For Sc2AlGa3PN5 (P3), we search for the biaxial strain in the (11-20) plane that gives a minimum direct gap of 3.086 eV within 0.020 eV, calculating each setting with mBJ in VASP. Each crystal structure was first relaxed with PBEsol, and the calculations started from these geometries. Keep in mind that calculations are available only at 0, +1.5, +3 and +4.5 %, so the answer has to be one of these settings.

At +4.5 %, the first calculation yields 2.925 eV. A value that is too low at an extreme setting leaves only one direction open. Accordingly, +3 % was examined next, and it gave 3.086 eV. This meets the target of 3.086 eV within the tolerance, so no further runs are needed.